A screen of crystals of the Cu3Au type for a chosen longitudinal speed of sound

Which of 9 crystals of the Cu3Au type has a longitudinal speed of sound of 4.069 km/s, within 0.100 km/s? The longitudinal speed of sound is calculated for one candidate at a time with PBE in VASP 6.6.1. Earlier calculations provide the mean nearest-neighbour distance for every candidate. These values are collected below.

```
candidate,mean nearest-neighbour distance (Å)
Ni3Sb,2.6415
LaIn3,3.3902
ZnAg3,2.8905
PtRu3,2.7174
LiPd3,2.7430
YIn3,3.2901
PrTl3,3.4349
NiMo3,2.7391
ScIn3,3.2104
```

In crystals of the Cu3Au type, as earlier results show, those with a larger mean nearest-neighbour distance mostly have a lower longitudinal speed of sound. The search is directed accordingly.

For LaIn3, the first candidate, the longitudinal speed of sound comes out as 3.460 km/s.

With the result below the target, we continue with ScIn3, whose mean nearest-neighbour distance is smaller at 3.2104 Å. It gives 3.508 km/s.

The value falls short of the target, so we turn to a smaller mean nearest-neighbour distance and calculate ZnAg3 (2.8905 Å), which yields 3.661 km/s.

Because this is too low, the search moves to LiPd3, a crystal with a smaller mean nearest-neighbour distance of 2.7430 Å. Its result is 4.366 km/s.

The search ends here without a match for the target of 4.069 km/s. The results obtained so far, read alongside the guiding rule, indicate that the wanted crystal should have a mean nearest-neighbour distance between 2.7430 Å and 2.8905 Å. No candidate that remains untried has a mean nearest-neighbour distance in this interval. Of the crystals computed, LiPd3 came closest, with a value of 4.366 km/s.